**Pressure as a control on the mean nearest-neighbour distance of TiPbN2 (R-3m)**

The aim here is to find the pressure at which TiPbN2 (R-3m) attains a mean nearest-neighbour distance of 2.232 Å, to within 0.002 Å. The mean nearest-neighbour distance is computed with PET-OMat-S in UPET 0.3.1. It should be kept in mind that the calculations were restricted to 0, 2, 4, 6 and 8 GPa.

The first run, at 0 GPa, gives 2.266 Å.

The current value is too high, and the physics offers a clear guide here: pressure usually brings the atoms closer together. Following this, the search turns to 2 GPa, where the value is 2.257 Å.

The last two runs, joined by a straight line, point to roughly 7.6 GPa. At 8 GPa, the closest setting available, the value is 2.233 Å.

This meets the target of 2.232 Å within the tolerance, which concludes the search after three runs.